### Screening crystals that contain oxygen by minimum direct gap

Which of 16 crystals that contain oxygen has a minimum direct gap of 2.360 eV, within 0.100 eV? We calculate the minimum direct gap for one candidate at a time with LDA in VASP.

Each candidate's formation energy, taken from earlier calculations:

```
candidate          formation energy (eV/atom)
SrCaZr2O6 (Imm2)                      -3.7056
ZrHfO4 (Pmmn)                         -3.9291
ZrSi3O8 (P2/m)                        -3.1779
ScAgO2 (P3m1)                         -2.1554
V2CdHgO7 (C2)                         -2.0543
Ti2SnPb3O9 (Cmmm)                     -2.3537
LuTaGe2O6 (Fm-3m)                     -2.3059
Ga2Cd3SnO8 (Cm)                       -1.7551
Ba2I2O (Ibam)                         -2.5922
SiGeN2O (Cc)                          -1.4229
KHf2AlO6 (Amm2)                       -3.1959
GaInO3 (R32)                          -2.0477
TaNbAl2O8 (I-4m2)                     -3.2082
BaCaHfTiO6 (I-4)                      -3.6334
SrCaPb2O6 (Imm2)                      -2.0926
LuYAl2O6 (I-42m)                      -3.7180
```

A guide for crystals that contain oxygen: when the formation energy is higher, the minimum direct gap is mostly smaller. Earlier results show this.

The first candidate is SrCaPb2O6. Its minimum direct gap comes out as 0.693 eV.

The result falls short of the target, so a lower formation energy is needed. KHf2AlO6 has -3.1959 eV/atom and gives 3.349 eV.

The last two results, joined by a straight line, point to a formation energy of about -2.7851 eV/atom. Nearest among the remaining crystals is Ba2I2O, with -2.5922 eV/atom. Its result is 2.864 eV.

We need to come down, so we choose LuTaGe2O6, whose formation energy is higher, at -2.3059 eV/atom. This gives 1.493 eV.

With a straight line through the last two results, we expect the target near a formation energy of -2.4870 eV/atom. We take Ti2SnPb3O9 (-2.3537 eV/atom) and get 2.303 eV.

That matches the target of 2.360 eV. The search ends here.